This search seeks the strain along [100] under uniaxial stress at which the uniaxial stress of Si2Ge (Cm) equals 1.5 GPa within 0.3 GPa, computed with Tersoff in LAMMPS 22 Jul 2025. The accessible settings are restricted to -2, -1, +1 and +2 %.

A first calculation at -1 % yields -1.4 GPa. The result so far is too low. Given that more stretching needs more tensile stress, +1 % is run next and yields 1.4 GPa. With this result within tolerance, the search for 1.5 GPa ends.